This entry records a search for the share of Ga replaced by Al at which Ga2AsP (P3m1) attains a volume per atom of 22.141 Å³ to within 0.005 Å³, using PBE in the unnamed plane-wave code. For this question the available runs cover 0, 33.3, 50, 83.3 and 100 % only.

At 50 %, the starting point, the calculation yields 22.195 Å³. The value lies above the target. With only one point it is unclear in which direction to move, so the next run is at 83.3 %. It gives 22.162 Å³.

Since the target has not yet been reached, the search continues in the same direction to 100 %, where the result is 22.140 Å³. The result lies within the allowed deviation from the target, so the search ends after three runs. Between the runs, the value should pass through exactly 22.141 Å³ at about 99.2 %.